## Screening of crystals that contain nitrogen for a set band gap

The aim is to find, among 9 crystals that contain nitrogen, one with a band gap of 1.7 eV, within 0.1 eV. Candidates are calculated one at a time with HSE03 in the unnamed plane-wave code. PBE was used beforehand to relax the crystal structures. The mean atomic mass of each candidate is already known and is listed below.

<table>
<tr><th>candidate</th><th>structure</th><th>mean atomic mass (u)</th></tr>
<tr><td>Sc3Al2N5</td><td>I4/mmm</td><td>26</td></tr>
<tr><td>Sc4AlInN6</td><td>C2</td><td>34</td></tr>
<tr><td>Ga2In3As3N2</td><td>Cm</td><td>74</td></tr>
<tr><td>Y2ScAlN4</td><td>P-42m</td><td>38</td></tr>
<tr><td>YSc4AlN6</td><td>C2</td><td>32</td></tr>
<tr><td>In4P3N</td><td>R3m</td><td>71</td></tr>
<tr><td>In2PN</td><td>R3m</td><td>69</td></tr>
<tr><td>GaInN2</td><td>Pna2_1</td><td>53</td></tr>
<tr><td>YSc3AlN5</td><td>R3m</td><td>32</td></tr>
</table>

Earlier results for crystals that contain nitrogen show that those with a higher mean atomic mass mostly have a smaller band gap, and this guides the choice.

First, GaInN2 is calculated, giving 1.4 eV.

Since the result is too low, Sc4AlInN6 is chosen for its lower mean atomic mass (34 u). It gives 2.0 eV.

Since the result is too high, Y2ScAlN4 is chosen for its higher mean atomic mass (38 u). It gives 1.7 eV.

The search is complete, since this crystal's result is within the tolerance.